Search over 10 crystals that contain nitrogen for a shear modulus of 38.8 GPa, within 3.0 GPa. One SevenNet-l3i5 calculation per candidate, run in SevenNet 0.13.0. Each candidate's formation energy is already known from earlier calculations, as listed below.

| candidate | formation energy (eV/atom) |
|---|---|
| Ta3Nb4VN8 (Cm) | -1.088 |
| Y2Sc3GaN6 (P3m1) | -1.508 |
| SrCa2N2 (P-3m1) | -0.692 |
| AlGaInN3 (P2_1) | -0.618 |
| ZrTaN2 (P-6) | -1.328 |
| Al2Ga3InN6 (P31m) | -0.720 |
| Y6ScGaN8 (C2/m) | -1.486 |
| ZrTi2TaN4 (C2/m) | -1.554 |
| Zn6WMoN8 (Pm) | -0.261 |
| AlN (zinc blende) | -1.436 |

Among crystals that contain nitrogen, a higher formation energy has mostly gone with a lower shear modulus in earlier results. The search uses this to pick candidates.

The first candidate is Y2Sc3GaN6. Its shear modulus comes out as 99.1 GPa.

To bring the value down, Al2Ga3InN6 is chosen for its higher formation energy (-0.720 eV/atom). Result: 89.3 GPa.

Too high, so a crystal with a higher formation energy is next: Zn6WMoN8 (formation energy -0.261 eV/atom). It gives 39.4 GPa.

This crystal matches the target within the tolerance, which ends the search after three runs.